I looked for one of 14 crystals of space group I4/mmm with a formation energy of -1.9405 eV/atom within 0.1000 eV/atom, calculating the candidates one by one with r2SCAN in the unnamed plane-wave code.

Here are the candidates with their mean atomic mass, which we already know:

```json
[
  {"candidate": "K3Na2Br5", "mean atomic mass (u)": 56},
  {"candidate": "Sr2Zn3As2O2", "mean atomic mass (u)": 61},
  {"candidate": "CuAuSn", "mean atomic mass (u)": 126},
  {"candidate": "InAu3", "mean atomic mass (u)": 176},
  {"candidate": "Cs2Pb2I5Br", "mean atomic mass (u)": 139},
  {"candidate": "NaZn2Ge2", "mean atomic mass (u)": 60},
  {"candidate": "Na2La2Sn3O10", "mean atomic mass (u)": 49},
  {"candidate": "WMo2", "mean atomic mass (u)": 125},
  {"candidate": "Zr3TiO8", "mean atomic mass (u)": 37},
  {"candidate": "In8CoCuPd2", "mean atomic mass (u)": 104},
  {"candidate": "GaNi7P2", "mean atomic mass (u)": 54},
  {"candidate": "Mg4Bi2O", "mean atomic mass (u)": 76},
  {"candidate": "Cs3Na2Br5", "mean atomic mass (u)": 84},
  {"candidate": "Sr2AlO4", "mean atomic mass (u)": 38}
]
```

Past results for crystals of space group I4/mmm show the mean atomic mass and formation energy rising together for the most part, with a higher mean atomic mass generally meaning a higher formation energy. That shaped the order of the search.

The search began with Mg4Bi2O, giving -0.9657 eV/atom.

Being above the target, this pointed towards a lower mean atomic mass, so I took Sr2AlO4 next, with a mean atomic mass of 38 u, and got -2.8994 eV/atom.

A linear estimate based on the last two runs points to a mean atomic mass of about 57 u, so I took K3Na2Br5, whose mean atomic mass of 56 u is the nearest remaining. It gave -1.9725 eV/atom.

This crystal fits the target, so no further candidates needed checking.